We have 15 crystals that contain germanium and want the one whose volume per atom is 26.2 Å³, within 0.5 Å³. Each candidate gets its own rev-vdW-DF2 calculation in VASP 6.6.1, one after another. The table below gives the mean atomic mass, which we already have for each candidate.

```
candidate     structure  mean atomic mass (u)
GeSnI2F2           R-3m                    81
ZnGeSb2           P-4m2                    95
GeF2         P2_12_12_1                    37
GeSnSb8Te14        P2/m                   123
Si6GePb2C7         P3m1                    46
GeSnO2             Pma2                    56
ZnSiGe2O5          P3m1                    35
ZrGeO4            P-4m2                    38
Nb4Ge3Pb4C5        P3m1                    92
Ge3PbS4              Pm                    69
GeSn3AsS2Cl          Pm                    75
Ge3Te2Se           P3m1                    92
GeTeSe            P-3m1                    93
Ge2AsF           Pmn2_1                    60
GeSe2              Pa-3                    77
```

For crystals that contain germanium, earlier results show that the mean atomic mass and the volume per atom mostly rise together, with a higher mean atomic mass going along with a larger volume per atom, and that guides the search. Beginning with GeSn3AsS2Cl, we get a volume per atom of 25.0 Å³. We're below the target, so we pick GeSnI2F2, whose mean atomic mass of 81 u is higher. That gives 25.1 Å³. The value is too low. The next choice is therefore Ge3Te2Se, which has a higher mean atomic mass of 92 u, and its result is 26.0 Å³. With that result, close to 26.2 Å³, this crystal is the one the search was looking for.